For AlBPN (P3m1), we look for the share of P replaced by Sb at which the volume per atom comes to 11.6 Å³ within 0.2 Å³. All runs use vdW-DF3-opt2 and are done in Quantum ESPRESSO 7.5. Runs can be done at 0, 33.3, 66.7 and 100 %, but not at any setting in between or beyond.

A first calculation at 66.7 % yields 13.5 Å³. The value is above the target, but one run alone cannot tell us which way to move. A second run at 33.3 % gives 12.4 Å³. A straight line through the last two runs reaches the target at about 9 %. The nearest available setting is 0 %, which gives 11.6 Å³. This result is close enough, so no further runs are needed.